Screening films that contain indium by surface energy

We have 12 films that contain indium and want one whose surface energy is 1.46 J/m², give or take 0.06 J/m². We calculate the surface energy for one candidate after another with MACE-MPA-0 in MACE 0.3.16.

Earlier calculations tell us the mean nearest-neighbour distance of all the candidates. Let us write them down.

```
candidate           crystal structure    film  mean nearest-neighbour distance (Å)
Sc2In(11-20)                 P6_3/mmc   7.5 Å                                 3.03
Sc2AlIn2N5(100)                  C2/m   9.1 Å                                 2.12
ScInCdO4(11-20)                   R3m   7.0 Å                                 2.09
Al2Ga2InSb5(11-20)                R3m   4.5 Å                                 2.67
In3Sb2As(10-10)                 P-3m1  14.2 Å                                 2.88
GaIn3P4(010)                       Cm   4.1 Å                                 2.42
In3Pd2(11-20)                   P-3m1   6.8 Å                                 2.75
InAlN2(11-20)                     R3m   5.0 Å                                 1.90
AlInAg2Se4(100)                   I-4   9.0 Å                                 2.46
Sc2InN3(10-10)                  P-3m1   8.4 Å                                 2.10
Al2GaInN4(11-20)                 P3m1   8.1 Å                                 1.91
AlIn5N6(10-10)                   P31m  15.8 Å                                 2.05
```

Here the mean nearest-neighbour distance helps us. For films that contain indium, earlier results show that a larger mean nearest-neighbour distance mostly means a lower surface energy, so we pick candidates accordingly.

We begin with Sc2In(11-20) and get 1.07 J/m².

That lands too low. We choose In3Pd2(11-20), which has a smaller mean nearest-neighbour distance of 2.75 Å, and get 0.71 J/m².

For In3Pd2(11-20), the value drifts away from the target, which tells us mean nearest-neighbour distance is not the only thing that counts. We carry on with the search. Since we're below the target, we try GaIn3P4(010), with its smaller mean nearest-neighbour distance of 2.42 Å. It gives 0.50 J/m².

The result for GaIn3P4(010) moves away from the target, against the rule of thumb, so mean nearest-neighbour distance is not all that matters. We keep searching. Since we're below the target, we try InAlN2(11-20), with its smaller mean nearest-neighbour distance of 1.90 Å. It gives 1.50 J/m².

Here we find it: this is the crystal we are after.